To identify which of 8 crystals of space group P-42_1m has a Young's modulus of 109.2 GPa within 7.0 GPa, we compute the Young's modulus of individual candidates sequentially with SevenNet-l3i5 in SevenNet. The formation energy of each candidate, known from earlier calculations, is listed below.

| candidate | formation energy (eV/atom) |
|---|---|
| SnSiO4 | -2.01 |
| Sr2CdSi2O7 | -2.69 |
| GeSnO4 | -1.59 |
| ZrGeO4 | -2.37 |
| MgZnF4 | -2.96 |
| ZrHfN | -1.26 |
| HfSnO4 | -2.56 |
| AlGaTeO6 | -1.80 |

Among crystals of space group P-42_1m, previous calculations indicate that a higher formation energy generally accompanies a higher Young's modulus, and the selection is made accordingly.

For the first candidate, AlGaTeO6, the calculation yields 270.1 GPa. The result being too high, the search proceeds to MgZnF4, whose formation energy of -2.96 eV/atom is lower. It returns 107.5 GPa. This crystal is therefore the one sought, and the search ends after two runs.